At which pressure does the lattice parameter c of ReSeO6 (P6/mmm) reach 7.4348 Å, within 0.0050 Å? To answer this, we ran SevenNet-l3i5 calculations in SevenNet 0.13.0. The available runs cover 0, 1.5, 3 and 4.5 GPa, and nothing in between or beyond.

A first calculation at 0 GPa comes out at 7.5084 Å. The value so far is too high. Since pressure usually shortens the lattice parameters, the next setting to try is 3 GPa, which gives 7.4314 Å. That counts as a match for the target, and the search ends here after two runs.